This search looked among 14 crystals that contain sodium for one with a volume per atom of 18.536 Å³, within 0.700 Å³. Candidates were calculated one after another using SevenNet-0 in SevenNet. The following table lists the mean atomic mass of each candidate, which was known before any calculation.

\begin{tabular}{lrr}
\hline
candidate & structure & mean atomic mass (u) \\
\hline
KNa2Ti2AgO6 & C2 & 32.1 \\
Na2ZnSnO4 & C2/m & 36.8 \\
NaIO2F2 & Cmcm & 36.6 \\
Na2ScTe2F & Cmmm & 60.9 \\
NaInPCl & P-6m2 & 51.1 \\
KNa2VF6 & Fm-3m & 25.0 \\
NaTiO2 & R3m & 25.7 \\
NaMgF3 & cubic perovskite & 20.9 \\
Na2TaNbS6 & R3 & 51.2 \\
Na6BiP & P-6m2 & 47.2 \\
NaLaHf2O6 & Amm2 & 61.5 \\
Na2PtC2 & P-3m1 & 53.0 \\
NaLi7HfO6 & P1 & 23.1 \\
NaBiS2 & R-3m & 74.0 \\
\hline
\end{tabular}

Earlier results for crystals that contain sodium showed that those with a higher mean atomic mass mostly had a larger volume per atom. This guided the choice of candidates.

1. The search started from NaIO2F2, which gave 16.338 Å³.
2. The result was below the target, and the next candidate was chosen with a higher mean atomic mass. This was Na2ZnSnO4 (36.8 u), which gave 11.938 Å³.
3. Against expectation from the mean atomic mass, the result for Na2ZnSnO4 moved away from the target. The search continued with other candidates. To raise the value, a higher mean atomic mass was needed. Na2PtC2, with a mean atomic mass of 53.0 u, came next and gave 18.830 Å³.

The search ended here, since this crystal was the one being looked for.